This section searches for the biaxial strain in the (010) plane that gives KTiTeO (Pmm2) a mean nearest-neighbour distance of 2.352 Å, within 0.001 Å, using PBE in VASP 6.6.1. In this workflow the setting can take the values -2, -1, 0, +1 and +2 % and nothing in between.

A first run at -2 % yields 2.339 Å. So far the result is too low, and stretching a crystal usually moves its atoms apart. The search therefore moves to -1 %, on the side that corrects this, and obtains 2.343 Å. A linear estimate based on the last two runs points to about +1.2 %. At +1 %, the closest setting available, we obtain 2.352 Å. This meets the target within the tolerance, and the search is complete after three runs.